**Finding the biaxial strain in the (001) plane at which SiSnSe2S2 (C2) reaches a wanted volume per atom**

Using the chgnet package with CHGNet 0.3.0, we search for the biaxial strain in the (001) plane at which the volume per atom of SiSnSe2S2 (C2) equals 28.077 Å³, allowing 0.050 Å³. Runs can be performed at 0, +1.5, +3 and +4.5 %, but not at any intermediate setting.

A first run at +3 % gives 28.381 Å³. The result so far is too high. Since stretching a crystal usually gives it more volume, we move to +1.5 %, which gives 28.089 Å³. That result meets the target of 28.077 Å³ within the tolerance, and we stop after two runs.